This search looked for the biaxial strain in the (10-10) plane at which AlN (wurtzite) had a minimum direct gap of 3.924 eV, within 0.020 eV. All runs used PBEsol in VASP. The available settings were 0, +1, +2 and +3 %, and no runs were made at other values.

Starting at 0 %, the calculation returned 4.112 eV.
The first result, obtained at the end of the available range, was too high. Only one direction was left to search, and +2 % was tried next. It gave 3.921 eV.
This was close enough to the target, and we stopped the search at that point.
By interpolating between the runs, we estimated that exactly 3.924 eV lay at about +1.97 %.